**A worked example: biaxial strain in the (001) plane and the effective hole mass of ScAlO3 (C2/m)**

Here we search for one setting. What biaxial strain in the (001) plane brings the effective hole mass of ScAlO3 (C2/m) to 1.959 mₑ? We accept any result within 0.010 mₑ. The runs use SIESTA with PBEsol. Keep in mind where the structures come from. They were relaxed earlier with PBE. We can only run the calculation at a fixed set of settings. These are -2.25, -1.5, -0.75 and 0 %.

We start at 0 %. The result is 2.215 mₑ. We started at the extreme setting. The value was too high. So we can only move in one direction, and -1.5 % comes next. It gives 2.012 mₑ. The last step went the right way, but not far enough. So we go further, to -2.25 %. It gives 1.957 mₑ. This is within the tolerance, and the search ends. In total we made three runs.